# Finding the biaxial strain in the (0001) plane at which TiVS4 (P-3m1) reaches a target maximum atomic spin moment

At which biaxial strain in the (0001) plane does the maximum atomic spin moment of TiVS4 (P-3m1) come to 0.482 μB, within 0.010 μB? This was determined from PBE+D3(BJ) calculations in GPAW. Only the settings -2.4, -1.6, -0.8 and 0 % are accessible in the present set of runs.

At 0 %, the initial calculation yields 0.636 μB. -1.6 % was tried next, because the first run, made at the end of the range of settings, gave a value that was too high and left candidates on one side only. It gave 0.484 μB. This lies within the tolerance, and the search for 0.482 μB ended after two runs.